One of 8 crystals that contain gallium is to be found whose effective electron mass is 0.15 mₑ, to within 0.01 mₑ. LDA calculations in VASP treat one candidate at a time. The geometries come from a prior relaxation with HSE06.

Table: band gap for each candidate, from earlier calculations.

| candidate | band gap (eV) |
|---|---|
| Zn2GaNO2 (Cmc2_1) | 1.1 |
| TaGaO4 (P2/c) | 3.5 |
| LuGaO3 (R-3c) | 3.8 |
| SrAlGaSe4 (P4/nbm) | 1.7 |
| GaBiTeO6 (P312) | 2.4 |
| LaGaO3 (R-3c) | 3.6 |
| Al2GaCd3Sb3Te3 (Cm) | 0.4 |
| LaLuGa2O6 (R32) | 3.7 |

Guide: among crystals that contain gallium, earlier results link a larger band gap with a larger effective electron mass in most cases.

For LaGaO3, the first candidate, the effective electron mass is 0.49 mₑ. The result is above the target. A smaller band gap is needed, so SrAlGaSe4 (1.7 eV) comes next and gives 0.32 mₑ. To lower the result, the next crystal has a smaller band gap: Zn2GaNO2, 1.1 eV, giving 0.15 mₑ. This crystal meets the target 0.15 mₑ, and the search ends.